# Finding the pressure that gives CuSiO3 (Pmn2_1) a set volume per atom

Find, with PBE+D3(BJ) in the unnamed code, the pressure that gives CuSiO3 (Pmn2_1) a volume per atom of 11.72 Å³ within 0.03 Å³. The available settings are 0, 0.5, 1, 1.5 and 2 GPa, and no others.

A first run at 0 GPa yields 12.24 Å³. Value too high. Since pressure lowers the volume per atom, next: 0.5 GPa, giving 12.04 Å³. A straight line through the last two runs reaches the target near 1.30 GPa. The nearest available setting, 1.5 GPa, gives 11.71 Å³. This lies within the tolerance. Done after three runs.

Each run described so far appears below, first to last.

```
pressure (GPa),volume per atom (Å³)
0,12.24
0.5,12.04
1.5,11.71
```